Which of 10 crystals that contain tin has a formation energy of −1.023 eV/atom, within 0.050 eV/atom? The formation energy is calculated with PBEsol in Quantum ESPRESSO 7.5, one candidate at a time. Earlier calculations have given the volume per atom for every candidate. These values are collected below.

```
candidate      structure  volume per atom (Å³)
CoCuSn2            P-3m1                  17.2
ZrSn3C4            P-43m                  16.0
SnPb                F222                  29.1
Ge3Sn              Fm-3m                  20.2
ScZnAlSnN4            Pm                  12.8
Zn2SnO3           I4/mmm                  12.2
Si2GeSn             Pmm2                  23.8
Ti2SiSnO8          I-4m2                  10.7
CuAgAuSn           F-43m                  17.0
ScAuSn      half-Heusler                  22.0
```

The choice is guided by earlier results for crystals that contain tin, in which the formation energy is mostly higher where the volume per atom is larger.

Starting with Si2GeSn, the result is 0.099 eV/atom. As the value lies above the target, CuAgAuSn is selected, having a smaller volume per atom of 17.0 Å³. It gives 0.023 eV/atom. Since the result is too high, a smaller volume per atom is required. The candidate Ti2SiSnO8 (10.7 Å³) gives −2.424 eV/atom. A straight line through the last two results puts the target at a volume per atom of about 14.3 Å³. Of the candidates left, ScZnAlSnN4 comes nearest, at 12.8 Å³. It gives −0.786 eV/atom. By a straight line through the last two points, the target lies near a volume per atom of 12.5 Å³. Zn2SnO3, with 12.2 Å³, comes closest and gives −1.017 eV/atom. The target, −1.023 eV/atom, is met by this crystal, which is therefore the one sought.